Target maximum zone-centre phonon frequency without LO shift among crystals of space group R32

Among 14 crystals of space group R32, one with a maximum zone-centre phonon frequency without LO shift of 751 cm⁻¹, within 20 cm⁻¹, was sought. Each candidate was calculated in turn with MACE-MPA-0 in MACE.

For all candidates the mean atomic mass was known in advance:

```
candidate	mean atomic mass (u)
LiAgBi2O6	63
LuSc2BiO6	57
LaCo2BO6	36
Ta2CuHgO6	72
CaSc2ZrO6	32
Hf3Nb3Si2	109
TiAl2BiO6	41
LaYSc2O6	41
KLiNb2Se6	71
Lu2YAlO6	56
BaLa2HfO6	69
PtMo2	129
LaIn2SbO6	59
Li3GaO3	20
```

The candidates were ordered using earlier results for crystals of space group R32: in those, a higher mean atomic mass mostly meant a lower maximum zone-centre phonon frequency without LO shift.

First, BaLa2HfO6 was calculated: 666 cm⁻¹. This was too low, so a crystal with a lower mean atomic mass came next: LaIn2SbO6, whose mean atomic mass was 59 u. It gave 593 cm⁻¹. Against the rule of thumb, LaIn2SbO6 took the result further from the target. The mean atomic mass was clearly not the only factor, and the search continued. Since the value fell short of the target, TiAl2BiO6, with its lower mean atomic mass of 41 u, was taken next, giving 748 cm⁻¹. Its result matched 751 cm⁻¹ within the tolerance, which made it the crystal looked for.